Question: which share of Si replaced by Ge gives SiO2 (rutile) a lattice parameter a of 4.393 Å, to within 0.010 Å? Runs with SevenNet at the SevenNet-0 level settle it. We can run at 0, 25, 50, 75 and 100 % and at no other setting.

The first run, at 0 %, gives 4.230 Å. With the first run at an extreme setting and its value too low, the search can only continue to one side. 50 % gives 4.350 Å. A linear estimate from the last two runs puts the target at about 68 %, so we run the closest setting, 75 %, and get 4.418 Å. Between the neighbouring settings 50 % and 75 % the result passes 4.393 Å, but neither lies within tolerance. The best available is 75 %, giving 4.418 Å. A linear estimate places the target at about 66 %.